Among 13 crystals that contain titanium, find one with an effective electron mass of 0.53 mₑ (tolerance 0.04 mₑ). Calculations: PBE in the unnamed plane-wave code, one candidate per run.

Earlier calculations give the minimum direct gap of each candidate:

```json
[
  {"candidate": "Ba3Ti2SnO9", "structure": "P4/mmm", "minimum direct gap (eV)": 2.0},
  {"candidate": "BaTiO3", "structure": "cubic perovskite", "minimum direct gap (eV)": 1.9},
  {"candidate": "KLaTi2O6", "structure": "Fm-3m", "minimum direct gap (eV)": 1.8},
  {"candidate": "TiPtSn", "structure": "half-Heusler", "minimum direct gap (eV)": 1.4},
  {"candidate": "HfTi3S8", "structure": "I-42m", "minimum direct gap (eV)": 0.4},
  {"candidate": "CsLuTi2O6", "structure": "Amm2", "minimum direct gap (eV)": 3.3},
  {"candidate": "Ba2ZrTiO6", "structure": "P4/mmm", "minimum direct gap (eV)": 2.3},
  {"candidate": "Mg2TiGeO6", "structure": "R3", "minimum direct gap (eV)": 3.2},
  {"candidate": "BaCaHfTiO6", "structure": "F-43m", "minimum direct gap (eV)": 2.5},
  {"candidate": "TiZnO3", "structure": "Pna2_1", "minimum direct gap (eV)": 2.8},
  {"candidate": "SrTiO3", "structure": "I4/mcm", "minimum direct gap (eV)": 1.9},
  {"candidate": "LaTi2AuO6", "structure": "P4/mmm", "minimum direct gap (eV)": 1.7},
  {"candidate": "TiNiGe", "structure": "half-Heusler", "minimum direct gap (eV)": 1.4}
]
```

Going by past results for crystals that contain titanium, those with a larger minimum direct gap mostly show a larger effective electron mass, and the candidate is chosen accordingly.

First up: BaTiO3, giving 0.61 mₑ. Too high. A smaller minimum direct gap should help, so KLaTi2O6 (1.8 eV) comes next and yields 0.59 mₑ. Above the target. A smaller minimum direct gap is tried with LaTi2AuO6 (1.7 eV), which gives 0.42 mₑ. The search stops here with no candidate found. Both the data so far and the guiding rule point to a minimum direct gap between 1.7 eV and 1.8 eV. No untried crystal has one in that range. The closest after three runs was the value for KLaTi2O6, 0.59 mₑ.